For InP (zinc blende), we search for the share of In replaced by Ga that yields a shear modulus of 31.2 GPa, allowing a deviation of 1.0 GPa. Each trial is a calculation with PET-OMat-S in UPET. A run is possible at each of 0, 25, 50, 75 and 100 %, and these are the only settings we can use.

The first run, at 75 %, gives 41.6 GPa. This is too high, and a single run does not tell us which way to move, so a second run is made at 100 %. It gives 49.8 GPa. A straight line through the last two runs reaches the target at about 43 %. The nearest available setting is 50 %, and there the result is 37.5 GPa.

From the last two points, a straight line hits the target at about 24 %. Running at 25 %, as close as the settings allow, yields 33.6 GPa. If the last two results are joined by a straight line, the target falls at about 10 %. The closest setting on offer is 0 %, which gives 30.7 GPa. With this result inside the tolerance, the search stops, having taken five runs in total.